This search asks which of 11 crystals of two elements has a volume per atom of 31.8 Å³ to within 0.8 Å³. Candidates are calculated one by one with rev-vdW-DF2, using Quantum ESPRESSO.

Below, each candidate is shown with its mean atomic mass, which is known beforehand.

<table>
<tr><th>candidate</th><th>mean atomic mass (u)</th></tr>
<tr><td>WS2 (P6_3mc)</td><td>82.65</td></tr>
<tr><td>Y2Se3 (Pnma)</td><td>82.95</td></tr>
<tr><td>SnCl4 (P-43m)</td><td>52.10</td></tr>
<tr><td>HgCl2 (R-3m)</td><td>90.50</td></tr>
<tr><td>IF3 (Cmc2_1)</td><td>45.97</td></tr>
<tr><td>AuI (P4_2/ncm)</td><td>161.94</td></tr>
<tr><td>GeF2 (P2_12_12_1)</td><td>36.88</td></tr>
<tr><td>BN (zinc blende)</td><td>12.41</td></tr>
<tr><td>PbS (Cmcm)</td><td>119.63</td></tr>
<tr><td>CdI2 (CdI2 type)</td><td>122.07</td></tr>
<tr><td>AuO2 (R-3m)</td><td>76.32</td></tr>
</table>

Earlier work on crystals of two elements shows that their volumes per atom mostly grow with their mean atomic masses, so the mean atomic mass of a candidate is a fair guide to its volume per atom. Our first choice is IF3, with a result of 17.7 Å³. Too low, so we pick a higher mean atomic mass. For PbS, with 119.63 u, we get 26.0 Å³. That falls short. A crystal with a higher mean atomic mass is next, namely AuI at 161.94 u, giving 32.3 Å³. With 32.3 Å³, AuI meets the target of 31.8 Å³, after three runs.